Screening crystals that contain zirconium for a wanted linear thermal expansion coefficient at 300 K

Here the search is over 14 crystals that contain zirconium for a linear thermal expansion coefficient at 300 K of 10.36 ×10⁻⁶/K, allowing 0.30 ×10⁻⁶/K. The calculations are done one at a time with PET-OMAD-S in UPET 0.3.1.

The shear modulus values below come from earlier calculations, one for each candidate.

| candidate | structure | shear modulus (GPa) |
|---|---|---|
| Zr3Sn | Pm-3n | 32.6 |
| ZrB | rock salt | 81.2 |
| Zr3HfN4 | Pm-3m | 141.3 |
| ZrTi3C4 | Pm-3m | 142.8 |
| ZrAlNi2 | Heusler | 36.9 |
| ZrHfNi2Sn2 | P-4m2 | 70.3 |
| ZrCO4 | I4_1/amd | 116.8 |
| ZrHf2C3 | P-3m1 | 154.2 |
| Zr3TaC4 | Pm-3m | 159.4 |
| Zr3Au | Pm-3n | 60.5 |
| ScZrRu2 | P4/mmm | 71.3 |
| ZrTiN2 | R-3m | 135.4 |
| ZrNbC2 | P4/mmm | 154.3 |
| ZrInCu2 | Heusler | 46.7 |

To choose the next candidate, it helps that for crystals that contain zirconium a higher shear modulus has mostly gone with a smaller linear thermal expansion coefficient at 300 K in earlier results.

Starting with ZrHfNi2Sn2, the calculated linear thermal expansion coefficient at 300 K is 8.69 ×10⁻⁶/K.

Since the result is too low, I moved to a crystal with a lower shear modulus, namely ZrInCu2 (46.7 GPa), which gives 14.26 ×10⁻⁶/K.

A straight line through the last two results puts the target at a shear modulus of about 63.2 GPa. Of the remaining candidates, Zr3Au is closest, at 60.5 GPa, and it gives 9.10 ×10⁻⁶/K.

So the search stops here without a hit. From what we have computed and the rule we followed, the shear modulus of the wanted crystal should lie between 46.7 GPa and 60.5 GPa. None of the remaining untried candidates lies there, and the nearest value we found was 9.10 ×10⁻⁶/K, for Zr3Au.